## Finding the pressure that gives Zr3TiO8 (Amm2) a chosen lattice parameter c

This section searches for the pressure that gives Zr3TiO8 (Amm2) a lattice parameter c of 10.35 Å, within 0.02 Å, using r2SCAN in VASP. In this workflow the setting can take the values 0, 4, 8 and 12 GPa and nothing in between.

We start at 0 GPa and obtain 10.46 Å. So far the result is too high, and pressure usually shortens the lattice parameters. The search therefore moves to 8 GPa, on the side that corrects this, and obtains 10.24 Å.

From a straight line through the last two points, the target should lie near 4.0 GPa. The nearest setting we can use is 4 GPa, and it gives 10.34 Å. This meets the target: at 4 GPa the value is 10.34 Å. The search took three runs.

For reference, all of the runs are collected here in the order they were carried out.

| pressure (GPa) | c (Å) |
|---|---|
| 0 | 10.46 |
| 8 | 10.24 |
| 4 | 10.34 |